## Using biaxial strain in the (001) plane to adjust the band gap of AlGa4As4P (Cm)

The question is this. At which biaxial strain in the (001) plane does the band gap of AlGa4As4P (Cm) reach 0.82 eV, within 0.02 eV? We answer it with calculations using PBE in SIESTA. A different method, PBEsol, was used to relax the structures first. Only a fixed set of settings can be run: 0, +0.75, +1.5 and +2.25 %.

The search begins at 0 %, and this run gives 1.18 eV.

The first setting tried was the outermost one available. The value it produced was too high. Only one direction is left open. The next run uses +1.5 % and returns 0.94 eV.

Drawing a straight line through the last two results, we expect the target near +2.25 %. We run at +2.25 %, the closest setting available, and obtain 0.81 eV.

We are now within the tolerance, and the search is complete.